To find out which biaxial strain in its plane brought the band gap of Bi3SbTe3S3 (single layer) to 0.76 eV (within 0.01 eV), I did a series of calculations in VASP 6.6.1 with PBE. Runs were possible at -2, -1, 0, +1 and +2 % and at no other settings.

My first run was at -2 %. It gave 0.88 eV. The result from the first run, made at an end setting, was too high. Because no setting existed past that end, the search could only continue in one direction, and 0 % gave 0.80 eV. A straight line through the last two runs reached the target at about +1.0 %. The nearest available setting was +1 %, which gave 0.73 eV. In the end there was no suitable setting. The target of 0.76 eV fell between the results of 0 % and +1 %, adjacent settings whose values both lay outside the tolerance. The nearer one was +1 %, with 0.73 eV, and a linear estimate placed the target near +0.6 %.

The table below lists every run from above, in the order it was made.

| strain (%) | band gap (eV) |
|---|---|
| -2 | 0.88 |
| 0 | 0.80 |
| 1 | 0.73 |